Share of Sn replaced by Zr and the band gap of GeSn3O8 (P2/m)

This section determines the share of Sn replaced by Zr at which GeSn3O8 (P2/m) has a band gap of 0.8 eV, within 0.1 eV, using WC in GPAW. With PBEsol, the crystal structures had been relaxed prior to the calculations reported here. Runs are restricted to 0, 33.3, 66.7 and 100 %, and no intermediate settings can be computed.

A first run at 33.3 % results in 1.4 eV. This is above the target, and one run does not show which way to go, so a second run is made at 0 %. It gives 0.9 eV. Since the result falls within the tolerance of the target, the search ends.